# Finding the pressure that gives Cu2SiP2 (Pmmm) a chosen lattice parameter a

We want the lattice parameter a of Cu2SiP2 (Pmmm) at 3.132 Å, within 0.020 Å. Calculations with r2SCAN in VASP tell us which pressure achieves this. We treat the settings as a discrete list: 0, 5, 10 and 20 GPa. A run at any value outside this list is not possible.

The first run, at 0 GPa, gives 3.272 Å. The value so far is too high. Since pressure usually shortens the lattice parameters, we move to 5 GPa, which gives 3.190 Å. A straight line through the last two runs reaches the target at about 8.5 GPa. The nearest available setting is 10 GPa, which gives 3.129 Å. We are now within the tolerance, so no further run is needed. The search takes three runs in total.

For reference, the table sets out all the runs so far, from first to last.

\begin{tabular}{lr}
\hline
pressure (GPa) & a (Å) \\
\hline
0 & 3.272 \\
5 & 3.190 \\
10 & 3.129 \\
\hline
\end{tabular}